The Fermi velocity of LuYZrTa (Pmm2) as a function of pressure

The aim was to find the pressure at which the Fermi velocity of LuYZrTa (Pmm2) came to 2.73 ×10⁵ m/s, within 0.02 ×10⁵ m/s. The runs used PW91 in GPAW 26.7.0. All crystal structures had been relaxed beforehand using r2SCAN. Only a fixed set of settings was available for the simulations: 0, 2, 4 and 8 GPa.

At 0 GPa, the starting point, the result was 2.40 ×10⁵ m/s. The first run had used the setting at one end of the range, and its value came out too low. That left only settings on one side, so the next run used 4 GPa, which gave 2.56 ×10⁵ m/s. The last two runs, joined by a straight line, pointed to roughly 8.2 GPa. At 8 GPa, the closest setting on offer, the result was 2.74 ×10⁵ m/s. This result fell within the tolerance, so no further runs were needed. In all, the search took three runs.

For reference, the runs appear below in the sequence in which they were performed.

```
pressure (GPa)  mean Fermi velocity (×10⁵ m/s)
0                                         2.40
4                                         2.56
8                                         2.74
```